Goal: a volume per atom of 18.92 Å³, within 0.50 Å³, among 10 crystals of three elements. The volume per atom comes from MACE-MPA-0 calculations in MACE, one candidate at a time. The following table gives the known mean atomic mass for every candidate.

| candidate | structure | mean atomic mass (u) |
|---|---|---|
| BaCu2O2 | I4/mmm | 59 |
| Cd5HgSe6 | P-3m1 | 103 |
| MgZrO3 | Imma | 33 |
| Cd4PbS5 | C2/m | 82 |
| GaInN2 | P4/mmm | 53 |
| Al7InP8 | P-3m1 | 34 |
| FeSiPb | Ima2 | 97 |
| Eu3In4Pt4 | I-43m | 154 |
| Al3InAu2 | Fmm2 | 98 |
| TaGaO4 | I-4m2 | 52 |

The choice is guided by earlier results for crystals of three elements. In these, crystals with a higher mean atomic mass mostly also have a larger volume per atom.

The first candidate is FeSiPb, and its volume per atom comes out as 17.28 Å³.

The result is below the target. I turn to a crystal with a higher mean atomic mass, Cd5HgSe6 (103 u), which gives 23.86 Å³.

Too high, so I pick Al3InAu2, whose mean atomic mass is lower at 98 u. Its result is 19.01 Å³.

This is the crystal that was looked for, so the search ends here.